## Minimum direct gap of Tl3AsS3 (R3m) as a function of pressure

We want the pressure at which Tl3AsS3 (R3m) has a minimum direct gap of 1.01 eV, give or take 0.04 eV. I used r2SCAN in GPAW 26.7.0 to find it. I can only run it at 0, 2, 4 and 6 GPa.

At 6 GPa, the first result is 0.57 eV.
Since the first run already used a setting at the end of the range, there was nowhere to go but back. Its value had been too low. I moved to 2 GPa. That run gives 1.00 eV.
That is close enough to the target of 1.01 eV, and I stopped there.